The question is at which biaxial strain in the (0001) plane the mean nearest-neighbour distance of Hf5Se8S2 (P-3m1) reaches 2.643 Å, within 0.002 Å. I approached it with PBE+D3(BJ) calculations in VASP 6.6.1. No settings other than -1.5, 0, +1.5 and +3 % can be used for the runs.

At 0 %, the calculation gives 2.632 Å. At this point the result is too low. It is known that stretching a crystal usually moves its atoms apart, so the search moves to +3 %. This gives 2.655 Å. A straight line through the last two runs reaches the target at about +1.4 %. The nearest available setting is +1.5 %, which gave 2.643 Å. This meets the target within the tolerance. The search is complete after three runs.